A target effective electron mass among crystals that contain arsenic

Using PBEsol in Quantum ESPRESSO 7.5, the effective electron mass is calculated candidate by candidate until one of the 14 crystals that contain arsenic comes within 0.03 mₑ of 0.31 mₑ. From earlier calculations, the candidates have the following values of the band gap.

<table>
<tr><th>candidate</th><th>structure</th><th>band gap (eV)</th></tr>
<tr><td>FeAsS</td><td>P2_1/c</td><td>0.8</td></tr>
<tr><td>AlGa3SbAs3</td><td>Cm</td><td>0.3</td></tr>
<tr><td>Ga3In2As3P2</td><td>Cm</td><td>0.4</td></tr>
<tr><td>Sr3AsCl3</td><td>Pm-3m</td><td>1.5</td></tr>
<tr><td>Al4As3P</td><td>P-43m</td><td>1.2</td></tr>
<tr><td>CaHgAsI</td><td>Pmm2</td><td>1.1</td></tr>
<tr><td>AlBAs2</td><td>R3m</td><td>0.3</td></tr>
<tr><td>Ga8As5P3</td><td>Amm2</td><td>0.9</td></tr>
<tr><td>LiAsP3HO10</td><td>C2</td><td>4.5</td></tr>
<tr><td>Ga5Sb2AsP2</td><td>Cm</td><td>0.3</td></tr>
<tr><td>Mg6AsP2Br3</td><td>R32</td><td>0.7</td></tr>
<tr><td>Ga4As3P</td><td>Pmm2</td><td>0.7</td></tr>
<tr><td>Al2InSbAs2</td><td>I-4m2</td><td>0.6</td></tr>
<tr><td>Ga2In3AsP4</td><td>Imm2</td><td>0.5</td></tr>
</table>

For crystals that contain arsenic, earlier results suggest that the effective electron mass is mostly larger where the band gap is larger. Candidates are chosen with this in mind.

1. The first candidate is Al2InSbAs2, and its effective electron mass comes out as 0.07 mₑ.
2. The result falls short of the target. Moving to a larger band gap, the next candidate is Ga8As5P3 (0.9 eV), which gives 0.06 mₑ.
3. The result for Ga8As5P3 moved away from the target, against the rule of thumb, so band gap is not all that counts. The search goes on. Since the value is below the target, a candidate with a larger band gap is chosen: Al4As3P, at 1.2 eV. Its result is 0.30 mₑ.

With this result, the search has found its crystal.